This section searches 10 crystals of space group R3 that contain hydrogen for one with a Grüneisen parameter of 1.32 within 0.01. Each candidate's Grüneisen parameter is calculated in turn with PBEsol, using VASP 6.6.1.

The Debye temperature of each candidate is known from earlier calculations and is listed below.

| candidate | elastic Debye temperature (K) |
|---|---|
| Sr3Ga3SiGe2H3 | 371 |
| Ba3Al3SiGe2H3 | 359 |
| Sr3Ga3Si2GeH3 | 387 |
| Ba2SrAl3Ge3H3 | 359 |
| Ba2SrAl3Si3H3 | 406 |
| Ca3Ga3Ge2SnH3 | 366 |
| Ba3Al3Si2GeH3 | 374 |
| Ca3Ga3GeSn2H3 | 341 |
| BaSr2Al3Ge3H3 | 374 |
| BaSr2Al3Si3H3 | 427 |

In earlier work on crystals of space group R3 that contain hydrogen, those with a higher Debye temperature were mostly found to have a smaller Grüneisen parameter. Candidates are picked with this in mind. BaSr2Al3Ge3H3 is taken first, and its Grüneisen parameter is 1.19. Since the result is below the target, Ca3Ga3GeSn2H3 is chosen next for its lower Debye temperature of 341 K. Its result is 1.32. That matches the target of 1.32 to within tolerance, so this crystal is the one sought, found after two runs.